This entry tracks the search for the thickness of a film with (001) faces that brings the work function of SrIn2Pt (Cmcm) to 3.725 eV, within 0.001 eV, using PBEsol calculations in Quantum ESPRESSO. We only have calculations at 3.9, 7.9, 11.8 and 15.7 Å, so those are the settings to choose from.

Starting at 15.7 Å, we get 3.966 eV. An extreme setting was tried first. The value there is too high. Only one direction is left open. Setting 11.8 Å is run next. It yields 3.945 eV.

Still short of the target, though moving the right way. Going on to 7.9 Å gives 3.728 eV. The direction was right, the distance not yet. The next run, at 3.9 Å, gives 3.725 eV. That counts as a match for the target, and the search ends here after four runs.